Task: find which of 9 crystals of space group Amm2 had a formation energy of -3.2847 eV/atom, within 0.1000 eV/atom. The formation energy was calculated with PBE in VASP 6.6.1, one candidate at a time.

The mean nearest-neighbour distance of each candidate was already known from earlier calculations:

| candidate | mean nearest-neighbour distance (Å) |
|---|---|
| ZrHf2TiO8 | 2.0044 |
| NbInPb2O6 | 2.0492 |
| Ga2FeAg | 2.6178 |
| Mg14SiPb | 3.0829 |
| Ga4Bi3As | 2.6505 |
| Zn3AlInPt3 | 2.6150 |
| Cr2PI | 2.5602 |
| SrTiO3 | 2.0616 |
| Cd3CoSe2S2 | 2.4761 |

Earlier results for crystals of space group Amm2 showed that those with a larger mean nearest-neighbour distance mostly had a higher formation energy. This guided the choice of candidates.

Started with SrTiO3, which gave -3.1630 eV/atom. The last result was above the target. Next was NbInPb2O6, chosen for its smaller mean nearest-neighbour distance of 2.0492 Å, and it gave -1.8054 eV/atom. The result for NbInPb2O6 moved away from the target, against the rule of thumb, so the mean nearest-neighbour distance was not all that counted. The search went on. Since the value was too high, the next candidate needed a smaller mean nearest-neighbour distance. ZrHf2TiO8, at 2.0044 Å, was run and gave -3.3210 eV/atom. The value fell within the tolerance, so the search ended with this crystal.